We search for the pressure that brings the mean nearest-neighbour distance of CaPd2 (cubic Laves) to 2.8754 Å within 0.0030 Å, using PBE in SIESTA. The available runs cover 0, 1.5, 3, 4.5 and 6 GPa and no settings in between.

The first run, at 0 GPa, gives 2.8879 Å. The current result is too high, and pressure usually brings the atoms closer together. The search therefore tries 3 GPa next and obtains 2.8590 Å. A straight line through the last two runs reaches the target at about 1.3 GPa. The nearest available setting is 1.5 GPa, which gives 2.8737 Å. The result lies within the tolerance, which ends the search after three runs.